Question: which of 14 crystals of two elements has a product of resistivity and mean free path of 10.47 ×10⁻¹⁶ Ω m², within 0.40 ×10⁻¹⁶ Ω m²? We calculate the product of resistivity and mean free path with PBEsol in VASP, one candidate at a time. Here is the volume per atom of each candidate, known from earlier calculations:

| candidate | volume per atom (Å³) |
|---|---|
| NbW2 (CdI2 type) | 16.2 |
| Ti2In (P6_3/mmc) | 17.9 |
| Al2Mo (P4/mmm) | 18.7 |
| BeNi (CsCl type) | 8.6 |
| BaSi (Cmcm) | 30.5 |
| AlCu (CsCl type) | 12.9 |
| NbMo3 (P2/m) | 15.8 |
| LaSi2 (I4/mmm) | 24.5 |
| NiTe2 (CdI2 type) | 21.8 |
| NiTc (P4/mmm) | 12.1 |
| AsTe2 (CdI2 type) | 27.1 |
| AlCo3 (P-6m2) | 11.1 |
| GaAg (WC type) | 16.5 |
| WMo3 (R-3m) | 15.5 |

Among crystals of two elements, a larger volume per atom has mostly gone with a larger product of resistivity and mean free path in earlier results, so the search uses that.

The first run, for NiTe2, gives 12.56 ×10⁻¹⁶ Ω m². Too high, so we go to a smaller volume per atom: Al2Mo (18.7 Å³), which gives 15.47 ×10⁻¹⁶ Ω m². Al2Mo went the wrong way, against the rule of thumb. The volume per atom does not decide everything. We continue. Since that is too high, we pick a crystal with a smaller volume per atom, namely NbMo3 at 15.8 Å³. It gives 7.56 ×10⁻¹⁶ Ω m². Linear estimate from the last two results: a volume per atom of about 16.9 Å³. The closest remaining candidate is GaAg (16.5 Å³). Result: 10.42 ×10⁻¹⁶ Ω m². That matches the target of 10.47 ×10⁻¹⁶ Ω m², so this crystal is the one, found after four runs.